At which biaxial strain in the (0001) plane does the strain normal to the plane of In5Sb2As2P (R3m) reach −1.677 %, within 0.200 %? Calculations with PBE in VASP 6.6.1 answer this. Calculations are available only at the following settings: -3, -1.5, +1.5 and +3 %.

We start at +1.5 % and obtain −0.836 %.

The value so far is too high. Since a crystal that is stretched in a plane usually gets thinner across it, the next setting should lie on the side this indicates, so we try +3 %. It gives −1.654 %.

That is close enough to −1.677 %, and the search stops after two runs.